At which pressure does the lattice parameter a of K2NaAsCl6 (Fm-3m) reach 9.88 Å, within 0.02 Å? We answered this with calculations using r2SCAN in VASP. The available runs are restricted to 0, 1, 2 and 4 GPa, and intermediate settings were not computed.

The search began at 0 GPa, where the value is 10.29 Å. It is known that pressure usually shortens the lattice parameters. As the value so far is too high, the search turned to 2 GPa, where the result was 10.06 Å. The last two runs, joined by a straight line, suggest roughly 3.6 GPa, and the nearest setting we could use, 4 GPa, yields 9.89 Å. With this the target of 9.88 Å is met within the tolerance, and the search is complete.